Which of 11 crystals of space group Pm-3m that contain silicon has a lattice parameter a of 5.6222 Å, within 0.0200 Å? Candidates are calculated one after another with SevenNet-0 in SevenNet 0.13.0.

The mean atomic mass, already known for each candidate, is listed below.

| candidate | mean atomic mass (u) |
|---|---|
| Pd3PtSi8 | 61.59 |
| Pd3RuSi8 | 53.75 |
| Co3NiSi8 | 38.35 |
| Ba3SiS | 94.43 |
| CoPd3Si8 | 50.24 |
| CoNi3Si8 | 38.31 |
| Ba3SiO | 91.21 |
| Fe13Si3 | 50.64 |
| NiPd3Si8 | 50.22 |
| NiRu3Si8 | 48.88 |
| TiPd3Si8 | 49.32 |

Among crystals of space group Pm-3m that contain silicon, a higher mean atomic mass has mostly been found together with a larger lattice parameter a in earlier calculations, and the search is guided accordingly.

For Fe13Si3, the first candidate, the lattice parameter a comes out as 5.6433 Å. Since the value is too high, TiPd3Si8 is calculated next for its lower mean atomic mass of 49.32 u. The result is 5.8594 Å. Contrary to the rule of thumb, TiPd3Si8 lies further from the target, which shows that the mean atomic mass alone does not decide. The search goes on. Since the value is too high, CoNi3Si8 is calculated next for its lower mean atomic mass of 38.31 u. The result is 5.4171 Å. A straight line through the last two results puts the target at a mean atomic mass of about 43.42 u. Co3NiSi8 comes nearest among those left (38.35 u) and gives 5.3768 Å. The value for Co3NiSi8 departs from the target despite the rule of thumb, indicating that the mean atomic mass is not decisive by itself. The search proceeds. Since the value is too low, NiRu3Si8 is calculated next for its higher mean atomic mass of 48.88 u. The result is 5.6214 Å. The crystal sought is thus identified after five runs.